A target ionisation energy sought within films that contain tin

From a set of 9 films that contain tin, a crystal with an ionisation energy of 7.968 eV (tolerance 0.090 eV) is sought. The calculations are carried out with LDA in VASP, for one candidate at a time.

Previous calculations give the following values of the mean nearest-neighbour distance for the candidates.

| candidate | crystal structure | film | mean nearest-neighbour distance (Å) |
|---|---|---|---|
| SnSeS(110) | I4_1md | 5.3 Å | 2.508 |
| ZrHfNi2Sn2(11-20) | R3m | 4.2 Å | 2.438 |
| CdSnO3(0001) | – | 15 Å, Cd at the surface | 2.070 |
| MgCd2Sn3O9(0001) | – | 15 Å, Mg at the surface | 2.038 |
| MgSn2Br6(10-10) | P-31m | 12.2 Å | 2.685 |
| HfSnO4(100) | Cmmm | 6.7 Å | 1.987 |
| SrCd2Sn3O9(0001) | – | 15 Å, Sr at the surface | 2.084 |
| ZrSnS4(110) | Imma | 7.6 Å | 2.433 |
| ZnSnP2(110) | I-42d | 3.9 Å | 2.333 |

Earlier results for films that contain tin show that those with a larger mean nearest-neighbour distance mostly have a lower ionisation energy. This trend guides the choice of the next candidate. The initial calculation, for MgCd2Sn3O9(0001), returns 6.404 eV. Too low. The search turns to HfSnO4(100), whose mean nearest-neighbour distance of 1.987 Å is smaller, and finds 7.978 eV. This lies within the tolerance around the target of 7.968 eV, so this crystal is the one sought. The search required two runs.